The aim is the strain along [0001] under uniaxial stress at which the density of Zr2Hf2C3N (R3m) comes to 9.841 g/cm³, within 0.009 g/cm³. The runs use PBEsol in Quantum ESPRESSO. Calculations are available only at 0, +1, +2 and +3 %.

The search starts at +1 %, which gives 9.902 g/cm³. So far the result is too high. Because stretching a crystal usually lowers its density, the search moves to +3 %. The result there is 9.785 g/cm³. A straight line through the last two runs reaches the target at about +2.0 %. The nearest available setting, +2 %, gives 9.844 g/cm³. The value falls within the tolerance, and no further runs are needed.